To find a band gap of 3.777 eV, within 0.100 eV, among 13 crystals that contain zinc, we calculate the band gap of single candidates in turn, with PBE+U in the unnamed code. For every candidate the mean atomic mass is known beforehand, and we list it below.

| candidate | structure | mean atomic mass (u) |
|---|---|---|
| InGaZnO4 | Imma | 45 |
| ZnCO3 | R-3c | 25 |
| Mg7ZnO8 | Cmmm | 23 |
| ZnAlGaO4 | Imma | 32 |
| Zn2AlGa2InO8 | C2/m | 39 |
| ZnSe | zinc blende | 72 |
| CaZnC2O6 | R-3 | 23 |
| Zn4TeSe3 | P-43m | 78 |
| ZnTe | zinc blende | 96 |
| Li2ZnSeO | P4/mmm | 35 |
| Zn4Te3Se | P-43m | 90 |
| Mg7ZnSe8 | Cmmm | 54 |
| Zn2TeSe | P-4m2 | 84 |

A useful guide comes from earlier results for crystals that contain zinc. Those with a higher mean atomic mass mostly have a smaller band gap, so we pick candidates with this in mind.

We begin with Mg7ZnSe8, for which the calculation gives 0.968 eV.

We fall short of the target, so the next candidate is Mg7ZnO8, with a lower mean atomic mass of 23 u. Its result is 3.833 eV.

That is close enough to the target of 3.777 eV, so this crystal is our answer.